Setting the minimum direct gap of Rb2CuSbCl6 (P-3m1) by way of the pressure

At which pressure does the minimum direct gap of Rb2CuSbCl6 (P-3m1) reach 1.660 eV, within 0.009 eV? Calculations with PBEsol in VASP 6.6.1 should answer this. The available settings are 0, 1.5, 3, 4.5 and 6 GPa, and no others.

At 0 GPa, the result is 1.832 eV. We started at the end of the range, and the result came out too high. That leaves settings on one side only. Next is 1.5 GPa, which gives 1.760 eV. Going by a straight line through the last two results, the target should be near 3.6 GPa. At 3 GPa, the nearest setting, we get 1.713 eV. A linear estimate from the last two points puts the target near 4.7 GPa. We run the closest available setting, 4.5 GPa, and get 1.681 eV. A straight line through the last two runs reaches the target at about 5.5 GPa. The nearest available setting is 6 GPa, which gives 1.658 eV. That matches 1.660 eV within the tolerance, so no more runs are needed.